Among 10 films with (11-20) faces, one with a surface energy of 0.524 J/m², within 0.070 J/m², is sought. Candidates are calculated one at a time with r2SCAN in VASP 6.6.1. The table lists the mean nearest-neighbour distance of each candidate, as obtained in earlier calculations.

```json
[
  {"candidate": "Si2GeSnC2(11-20)", "crystal structure": "P3m1", "film": "3.5 Å", "mean nearest-neighbour distance (Å)": 1.9260},
  {"candidate": "SnPb4Te3S2(11-20)", "crystal structure": "R-3m", "film": "4.4 Å", "mean nearest-neighbour distance (Å)": 2.8537},
  {"candidate": "InAlN2(11-20)", "crystal structure": "R3m", "film": "9.9 Å", "mean nearest-neighbour distance (Å)": 1.9153},
  {"candidate": "Ga2In3As5(11-20)", "crystal structure": "R3m", "film": "8.4 Å", "mean nearest-neighbour distance (Å)": 2.5141},
  {"candidate": "MgTe(11-20)", "crystal structure": "wurtzite", "film": "13.7 Å", "mean nearest-neighbour distance (Å)": 2.7561},
  {"candidate": "V2AsC(11-20)", "crystal structure": "P6_3/mmc", "film": "6.1 Å", "mean nearest-neighbour distance (Å)": 2.1121},
  {"candidate": "MoB2(11-20)", "crystal structure": "P6/mmm", "film": "6.0 Å", "mean nearest-neighbour distance (Å)": 1.9315},
  {"candidate": "LuZnCuAs2(11-20)", "crystal structure": "P3m1", "film": "6.0 Å", "mean nearest-neighbour distance (Å)": 2.4938},
  {"candidate": "B2PN(11-20)", "crystal structure": "R3m", "film": "7.2 Å", "mean nearest-neighbour distance (Å)": 1.6317},
  {"candidate": "AlIn2SbP2(11-20)", "crystal structure": "P-3m1", "film": "3.8 Å", "mean nearest-neighbour distance (Å)": 2.4841}
]
```

For films with (11-20) faces, earlier results link a larger mean nearest-neighbour distance mostly to a lower surface energy. The search uses this to choose candidates.

1. MgTe(11-20) comes first and gives 0.355 J/m².
2. Since the value is too low, the search moves to a smaller mean nearest-neighbour distance: Ga2In3As5(11-20) (2.5141 Å), giving 0.556 J/m².

The result is within the tolerance, and this crystal is the one sought.